Which of 9 crystals that contain zirconium has a formation energy of −2.6148 eV/atom, within 0.0800 eV/atom? The formation energy is calculated for one candidate at a time, with PBEsol in Quantum ESPRESSO. For each candidate, the mean nearest-neighbour distance had already been calculated. These values are collected in the table below.

| candidate | structure | mean nearest-neighbour distance (Å) |
|---|---|---|
| Zr2GaSb | Amm2 | 2.723 |
| ZrAlAu | half-Heusler | 2.706 |
| Zr4Ir7Ge6 | Im-3m | 2.620 |
| Zr2NbCN2 | Pm | 2.177 |
| ZrTaNb4N6 | P3m1 | 2.191 |
| ZrHfC2 | Fd-3m | 2.315 |
| Zr3Hf4N7 | R-3m | 2.244 |
| Zr2HfSiO8 | Pmm2 | 1.978 |
| Zr2ZnPd | P4/mmm | 2.855 |

The choice was guided by earlier results for crystals that contain zirconium, in which the formation energy is mostly higher where the mean nearest-neighbour distance is larger.

The first candidate is Zr2GaSb, and its formation energy comes out as −0.6754 eV/atom.

The last value lies above the target. Moving to a smaller mean nearest-neighbour distance, Zr2HfSiO8 (1.978 Å) is calculated, and −3.0558 eV/atom is obtained.

A straight line through the last two results puts the target at a mean nearest-neighbour distance of about 2.116 Å. Of the remaining candidates, Zr2NbCN2 comes closest with 2.177 Å, and it gives −1.0675 eV/atom.

The search is concluded without a match. From the results obtained and the rule used to guide the search, the wanted crystal is expected to have a mean nearest-neighbour distance between 1.978 Å and 2.177 Å, but none of the untried candidates falls within this interval. The closest value found was that of Zr2HfSiO8, −3.0558 eV/atom.